For TaNbRu2 (P4/mmm), the biaxial strain in the (001) plane is adjusted until the calculated Fermi velocity lies within 0.030 ×10⁵ m/s of 3.945 ×10⁵ m/s. All runs use optB88-vdW in VASP. Runs can be performed at -1.6, -0.8, 0, +0.8 and +1.6 %, and at no other setting.

Run 1: at 0 %, result 3.810 ×10⁵ m/s. Since the result lies below the target and one run fixes no direction, a further run is made at +1.6 %. It yields 3.412 ×10⁵ m/s. From the last two runs a linear estimate gives about -0.54 %, so the next run is at -0.8 %, the nearest setting to it. It returns 3.951 ×10⁵ m/s. With this result the target of 3.945 ×10⁵ m/s is reached within the tolerance, and the search stops.